Among 10 crystals that contain iodine, one with an effective electron mass of 0.197 mₑ is sought. The tolerance is 0.020 mₑ. Calculations use r2SCAN in VASP and cover one candidate per run. Earlier calculations give the minimum direct gap for every candidate. The table lists them.

\begin{tabular}{lr}
\hline
candidate & minimum direct gap (eV) \\
\hline
CsSnI3 (cubic perovskite) & 0.5 \\
Cd2Bi2S4IBr (Cm) & 2.1 \\
CsICl2 (R-3m) & 2.8 \\
CsBaI3 (Cmcm) & 4.3 \\
BaCaPI (Pmm2) & 1.3 \\
RbI (CsCl type) & 4.4 \\
SnP2H5CI3 (Amm2) & 1.5 \\
Rb2ICl (P4/mmm) & 4.2 \\
Sr4IBr7 (Cm) & 4.7 \\
KBaI3 (R-3) & 4.7 \\
\hline
\end{tabular}

Earlier results for crystals that contain iodine show a trend. Those with a larger minimum direct gap mostly have a larger effective electron mass. This guides the choice of candidates. Run 1: CsBaI3. Result: 0.707 mₑ. The value lies above the target. So the next candidate should have a smaller minimum direct gap. BaCaPI is chosen, at 1.3 eV. Its result is 0.401 mₑ. The last result is too high. A crystal with a smaller minimum direct gap is next. This is CsSnI3, with a minimum direct gap of 0.5 eV. It gives 0.095 mₑ. Outcome: no crystal found. Range expected for the minimum direct gap: 0.5 eV to 1.3 eV. This range follows from the results so far and the search rule. No untried candidate lies within it. Closest result: 0.095 mₑ, obtained for CsSnI3. Runs made in total: three runs.